Here the question is at what share of Sb replaced by As the Young's modulus of GaSb (zinc blende) comes to 83.22 GPa within 1.00 GPa, and it is answered by PBE calculations run in VASP 6.6.1. At 0, 25, 50, 75 and 100 %, and at no other setting, runs could be performed.

The first run, at 25 %, gives 76.56 GPa.
A second run at 75 % is needed, since the first value lies below the target and says nothing about the direction. It returns 86.96 GPa.
A straight line through the last two runs reaches the target at about 57 %. The nearest available setting is 50 %, which gives 80.42 GPa.
The settings 50 % and 75 % are neighbours among those available, and the target of 83.22 GPa lies between their results. Neither result is within the tolerance, however. The closer of the two is 50 %, with 80.42 GPa, and a straight line between the two results reaches 83.22 GPa at about 61 %.